**Finding the biaxial strain in the (0001) plane that gives MgMn4S6 (R-3) a chosen volume per atom**

Using PBEsol in Quantum ESPRESSO 7.5, we look for the biaxial strain in the (0001) plane at which MgMn4S6 (R-3) has a volume per atom of 14.7 Å³, give or take 0.1 Å³. Only the settings -3.6, -2.4, -1.2 and 0 % can be used for runs.

The search begins with a run at 0 %, which gives 15.4 Å³.

The current value is too high. Since stretching a crystal usually gives it more volume, the next setting has to lie on the side that corrects this, which is -1.2 %. It gives 15.0 Å³.

A straight line through the last two runs reaches the target at about -2.1 %. The nearest setting available is -2.4 %, which gives 14.7 Å³.

With that, the target is reached within the tolerance and the workflow stops.